Among 12 films with (100) faces, we seek one whose ionisation energy equals 5.518 eV within 0.100 eV, evaluating the candidates one after another with PBE in CP2K. All structures had previously been relaxed with PBEsol, a different method from the one used for the properties.

The band gap of each candidate is known from earlier calculations and is listed in the following table.

```
candidate       crystal structure    film  band gap (eV)
CaLi2GeO4(100)              I-42m   7.7 Å           3.44
AlInO3(100)                  C2/m  12.6 Å           2.57
ZrHfO4(100)                  Pmmn   3.6 Å           3.71
BaCO3(100)                   C2/m  13.5 Å           3.98
Si3GeC2(100)                 Imm2   6.2 Å           0.44
Zn2CdTe3(100)               I-4m2   8.8 Å           1.68
AlGaO3(100)                  C2/m  11.7 Å           3.15
NaGeNO(100)                Pca2_1  14.0 Å           2.32
Bi2Se2O(100)               P4/nmm   8.1 Å           0.78
ZrTiO4(100)                  C2/m   6.1 Å           3.61
Na3VO4(100)                 I-42m   5.0 Å           2.61
CdPb3Te4(100)                C2/m  21.9 Å           0.59
```

Among films with (100) faces, a larger band gap has mostly gone with a higher ionisation energy in earlier results, which helped direct the search. The first calculation, for Si3GeC2(100), yields 5.268 eV. This is too low, so a crystal with a larger band gap comes next: Bi2Se2O(100), whose band gap is 0.78 eV. It gives 5.298 eV. From the last two results, a linear estimate suggests a band gap of about 3.27 eV. Among the remaining crystals, AlGaO3(100) (3.15 eV) lies nearest and gives 6.860 eV. This is too high, so a crystal with a smaller band gap comes next: NaGeNO(100), whose band gap is 2.32 eV. It gives 5.543 eV. Its value matches the target of 5.518 eV within the tolerance, so this crystal is the one the search was looking for.